Calculations with SIESTA 5.4.2 at the RPBE level were used to find the pressure for which the volume per atom of TaAlO4 (P-4m2) lies within 0.02 Å³ of 10.26 Å³. Only a fixed set of settings could be run, namely 0, 1.5, 3, 4.5 and 6 GPa.

A first run at 1.5 GPa resulted in 10.16 Å³. The last result was too low, and because pressure lowers the volume per atom, the following run used 0 GPa. It returned 10.25 Å³. This is within the tolerance, so the search ended there after two runs.